# Determination of the biaxial strain in the (010) plane giving a set minimum direct gap for ScNbPb2O6 (Pmm2)

Target: a minimum direct gap of 2.43 eV within 0.01 eV for ScNbPb2O6 (Pmm2). Variable: biaxial strain in the (010) plane. Calculations: PBE, the unnamed code. Runs can be made only at -4.5, -3, -1.5 and 0 %.

Starting at 0 %: 2.41 eV. The starting setting was at one end of the range, and it fell short. Hence only settings on the opposite side are left, and -3 % is tried next, giving 2.46 eV.

Estimate (straight line, last two runs): -1.2 %. Available setting closest to it: -1.5 %, with 2.43 eV. This is within the tolerance, and the search ends.